Here the question is which of 15 films with (11-20) faces reaches an electron affinity of 5.329 eV, within 0.070 eV. The candidates are calculated with LDA in SIESTA 5.4.2, one at a time. The crystal structures were relaxed beforehand with PBE, a different method from the one used for these values.

For each candidate, the band gap is known from earlier calculations:

\begin{tabular}{lrrr}
\hline
candidate & crystal structure & film & band gap (eV) \\
\hline
Ga5As4P(11-20) & R3m & 4.0 Å & 1.633 \\
AlGaAsN(11-20) & R3m & 5.3 Å & 0.506 \\
SiGe2Sn(11-20) & R3m & 8.4 Å, H-capped & 0.916 \\
Si3C(11-20) & R3m & 3.4 Å & 0.753 \\
MgAl2N2(11-20) & R-3m & 7.6 Å & 0.535 \\
MgCdTe2(11-20) & P3m1 & 7.0 Å & 2.171 \\
HfAl2PbO6(11-20) & P-3m1 & 5.2 Å & 1.992 \\
MgGaInO4(11-20) & R3m & 6.8 Å & 1.578 \\
InAuTe2(11-20) & P3m1 & 6.9 Å & 0.797 \\
Al4C3(11-20) & R-3m & 6.7 Å & 1.431 \\
Mg3Se2S(11-20) & P3m1 & 6.2 Å & 2.588 \\
ZnGeN2(11-20) & R3m & 9.7 Å & 0.294 \\
PtTeSe(11-20) & P3m1 & 3.9 Å & 0.569 \\
Al2PN(11-20) & P3m1 & 5.2 Å & 1.298 \\
CaIF(11-20) & P6\_3/mmc & 5.5 Å & 4.120 \\
\hline
\end{tabular}

Among films with (11-20) faces, earlier results show a general pattern: where the band gap is larger, the electron affinity is mostly smaller. This helps guide the search.

We begin with MgGaInO4(11-20). Its electron affinity comes out as 4.728 eV.

That is too low, so the next candidate should have a smaller band gap: SiGe2Sn(11-20), at 0.916 eV. It gives 3.738 eV.

The result for SiGe2Sn(11-20) moved away from the target, against the rule of thumb. So the band gap is not all that counts. The search continues. As the value falls short of the target, a crystal with a smaller band gap is chosen next. This is ZnGeN2(11-20), at 0.294 eV, and the result is 5.335 eV.

With this result the search ends: this crystal is the one that was looked for.